## Tuning the uniaxial stress of NbRuB (P-62m) through the strain along [11-20] under uniaxial stress

Our aim is a uniaxial stress of -3.996 GPa for NbRuB (P-62m), within 0.800 GPa, by choosing the strain along [11-20] under uniaxial stress. We find the right setting through PET-OMat-S calculations done with UPET 0.3.1. Calculations can be run only at the settings -3, -1.5, +1.5 and +3 %.

We start with +3 % and obtain 6.851 GPa.
We know that more stretching needs more tensile stress. With the current value too high, this points to -1.5 % as the next setting, and the run there gives -3.866 GPa.
That lies close enough to the target of -3.996 GPa, and the search is complete after two runs.